The task is to find the thickness of a film with (111) faces that gives Ba2Si (antifluorite) an ionisation energy of 1.97 eV within 0.01 eV. Each run is a PBEsol calculation in ABINIT. All geometries come from an earlier relaxation with r2SCAN. We can run the calculations at 4.6, 9.3, 13.9 and 18.5 Å and at no other setting.

The first run is at 13.9 Å and gives 2.01 eV.
The result lies above the target, so a second point is needed to find the direction. At 9.3 Å the value is 2.06 eV.
The last change went in the wrong direction, so the next run is at 18.5 Å on the other side. That gives 1.97 eV.
The value is acceptably close to 1.97 eV, so no further runs are needed.

All runs mentioned so far are collected below in the order they were run.

```
thickness (Å)  ionisation energy (eV)
13.9                             2.01
9.3                              2.06
18.5                             1.97
```